At which share of In replaced by Al does the lattice parameter b of In3P2N (Pm) reach 3.77 Å, within 0.02 Å? Calculations with MACE-MPA-0 in MACE 0.3.16 answer this question. Runs are restricted to 0, 33.3, 66.7, 83.3 and 100 %, and no intermediate settings can be computed.

At 83.3 %, the first run gives 3.71 Å. Since the value is too low and the direction is not yet known, a second run follows at 100 %, giving 3.61 Å. A straight line through the last two runs reaches the target at about 73 %. The nearest available setting is 66.7 %, which gives 3.74 Å. The last step went the right way but not far enough, so the next run is at 0 %, further on. It gives 3.99 Å. Since the results at 0 % and 66.7 % bracket the target, 33.3 % is tried next and gives 3.82 Å. Although 3.77 Å lies between the results for 33.3 % and 66.7 %, two neighbouring settings, neither is within the tolerance, and the search stops without a match. The nearer is 66.7 %, giving 3.74 Å. Linear interpolation between them reaches the target at about 54 %.